The biaxial strain in the (001) plane is sought at which GaAlN2 (P4/mmm) has a minimum direct gap of 2.65 eV, to within 0.03 eV. The minimum direct gap is calculated with SCAN using GPAW. Calculations are available only at the following settings: -1.6, -0.8, 0, +0.8 and +1.6 %.

The first run, at +1.6 %, gives 2.28 eV. The first run used the extreme setting at one end of the available range, and its value was already too low. Only settings on one side of it could therefore raise the value, and the next run used +0.8 %, which gave 2.47 eV. Linear estimation from the last two runs places the target near +0.04 %. The closest available setting, 0 %, gives 2.66 eV. The deviation from the target is within the tolerance. The search therefore ends.